**Screening crystals of three elements for a target density**

Among 9 crystals of three elements, a crystal with a density of 3.3 g/cm³, within 0.1 g/cm³, is sought. The candidates are calculated individually with PBE in VASP.

For all candidates, the mean atomic mass is available in advance, as follows.

| candidate | mean atomic mass (u) |
|---|---|
| ScSiC3 (P6/mmm) | 21.8 |
| SnPb3S4 (Fmm2) | 108.6 |
| PdGeF4 (F-43m) | 42.5 |
| YMgI2 (P4/mmm) | 91.8 |
| Lu3NbF (Pm-3m) | 127.4 |
| ScAl2N3 (P3m1) | 23.5 |
| Be2SbP3 (Cmmm) | 38.8 |
| CoGeF4 (F-43m) | 34.6 |
| Cr2AlC (P6_3/mmc) | 35.7 |

The selection is guided by a trend seen in earlier results for crystals of three elements: those with a higher mean atomic mass tend to have a higher density.

1. Calculation begins with YMgI2, which gives 4.8 g/cm³.
2. The last value being too high, PdGeF4 follows, with a lower mean atomic mass of 42.5 u. It returns 6.0 g/cm³.
3. PdGeF4 does not follow the expected trend: its result lies further from the target. This shows that mean atomic mass is not all that counts. The search continues. Since the value exceeds the target, the next candidate has a lower mean atomic mass. This is ScSiC3 (21.8 u), which yields 2.6 g/cm³.
4. The straight line through the two most recent results reaches the target near a mean atomic mass of 26.1 u. ScAl2N3, with 23.5 u, is the closest candidate left. Its result is 3.2 g/cm³.

This crystal therefore meets the requirement, and the search concludes after four runs.